The strain along the line at right angles to a shortest lattice vector under uniaxial stress is sought at which the band gap of MoTe2 (single layer) comes to 1.18 eV, to within 0.01 eV. Runs use LDA with CP2K 2026.2. The answer is limited to the computed settings, which are -1.6, -0.8, 0, +0.8 and +1.6 %.

A first calculation at 0 % yields 1.16 eV.

Since the result falls short of the target and a single run cannot show the direction, -1.6 % is tried next. The result is 1.22 eV.

A straight line through the last two runs reaches the target at about -0.53 %. The nearest available setting, -0.8 %, gives 1.19 eV.

This value is close enough to 1.18 eV, so no further runs are needed. Total: three runs.